Aim: find the biaxial strain in the (10-10) plane at which LuYAl2O6 (P-3m1) has a strain normal to the plane of 1.0 %, within 0.2 %. The runs use r2SCAN in VASP. Worth bearing in mind that runs are limited to -2, -1, +1 and +2 %.

We begin at +1 %, which gives −1.0 %. Current result too low. Physically, a crystal that is stretched in a plane usually gets thinner across it. That points towards −2 %, which returns 2.1 %. A straight line through the last two runs reaches the target at about −0.9 %. The nearest setting available is −1 %, which gives 1.0 %. That is near enough to 1.0 %. Search finished after three runs.